Tuning the transverse strain of CdS (zinc blende) through the strain along [001] under uniaxial stress

The task was to set the strain along [001] under uniaxial stress so that CdS (zinc blende) had a transverse strain of −0.134 %, within 0.030 %. Calculations with Stillinger-Weber in LAMMPS 22 Jul 2025 answered it. Runs were possible only at -1, -0.5, +0.5 and +1 %.

First we tried +1 %. That gave −0.253 %. So far the result was too low. It is known that a crystal that is stretched in one direction usually shrinks across it. That pointed to +0.5 % as the next setting. The run gave −0.128 %. This was within the tolerance. The search stopped. An interpolation between the runs placed exactly −0.134 % at about +0.524 %.